The question is this. At what shear strain between [0001] and [1-100] does the mean nearest-neighbour distance of AlGa5P6 (P3m1) reach 2.3541 Å, within 0.0004 Å? We answer it with PET-OMAD-S calculations in UPET. The available settings are 0, +2.25, +4.5 and +6.75 %. No others can be run.

The first run is at 0 %. It gives 2.3561 Å. Starting at an extreme setting gave a value that was too high. Only one direction is now open. The next run uses +2.25 % and returns 2.3538 Å. This meets the target of 2.3541 Å. We stop here.